This entry searches 10 crystals of three elements for an effective electron mass of 0.44 mₑ. A deviation of 0.03 mₑ is accepted. Each candidate is calculated in turn with vdW-DF-cx in VASP 6.6.1. Before these calculations, all structures were relaxed with PBE. Earlier calculations provide the minimum direct gap for all candidates. The table gives them.

```
candidate          minimum direct gap (eV)
ScGaO3 (R32)                          3.75
Zn4BeS5 (I-4m2)                       2.35
Mg2Zn3O5 (R3m)                        1.31
Zn3Te2Se (Cmc2_1)                     0.88
MgGeO2 (C2/m)                         2.65
Zn4BeTe5 (I-4m2)                      1.35
Zr3HfO8 (Amm2)                        4.22
MgZnO2 (Cm)                           1.89
K4NaCl5 (C2/m)                        5.12
HfSiC2 (P6_3mc)                       1.06
```

Earlier results for crystals of three elements show a trend. Those with a larger minimum direct gap mostly have a larger effective electron mass. This guides the choice of candidate. The search starts with Zn4BeS5. The result is 0.21 mₑ. The value is too low. The search moves to a larger minimum direct gap. For ScGaO3, with 3.75 eV, the result is 0.43 mₑ. With this result the search is complete after two runs. This crystal is the answer.